Here we look for the thickness of a film with (010) faces at which the electron affinity of Cd3TeSeS (Imm2) equals 4.35 eV, within 0.03 eV, based on PBE calculations in VASP 6.6.1. Runs are available only at the following settings: 4.4, 6.6, 8.9 and 11.1 Å.

Starting at 6.6 Å, the calculation gives 4.14 eV. The value is below the target, and a single run cannot tell the direction. A second run at 11.1 Å gives 4.35 eV. This result is close enough to the target of 4.35 eV, and the search stops after two runs.